Here is a search problem. Which of these 13 sheets that contain sulfur has an electron affinity of 3.9 eV to within 0.1 eV? We answer it with GPAW at the MS2 level, one candidate after another. Keep in mind that the geometries come from an earlier relaxation with PBE+D3(BJ). Here is the band gap of each candidate, taken from earlier calculations.

\begin{tabular}{lrr}
\hline
candidate & form & band gap (eV) \\
\hline
InS & turned 180°, S over a hollow & 1.7 \\
SnS2 & turned 180°, S over S & 1.9 \\
HfS2 & 5 layers & 1.2 \\
WMoS4 & single layer & 1.8 \\
PtS2 & parallel, S over S & 1.6 \\
Al2SeS & 2 layers & 2.1 \\
WS2 & 2 layers & 1.5 \\
GaSBr & single layer & 1.8 \\
HfSeS & 4 layers & 0.6 \\
GaS & parallel, S over S & 2.4 \\
Sb2S3 & 2 layers & 0.6 \\
GaInSeS & 3 layers & 1.3 \\
MoS2 & turned 180°, S over Mo & 1.3 \\
\hline
\end{tabular}

For sheets that contain sulfur, earlier results show the band gap and the electron affinity mostly moving in opposite directions, so a larger band gap suggests a smaller electron affinity. That guides our choice.

We start with MoS2, which gives 4.3 eV. That's above the target. Next is InS, whose band gap is larger at 1.7 eV, and it gives 4.6 eV. The result for InS moved away from the target, against the rule of thumb. So the band gap is not all that counts here. Since the result exceeds the target, the next candidate has a larger band gap. This is GaS (2.4 eV), which gives 3.9 eV. This crystal meets the target, and we have found it after three runs.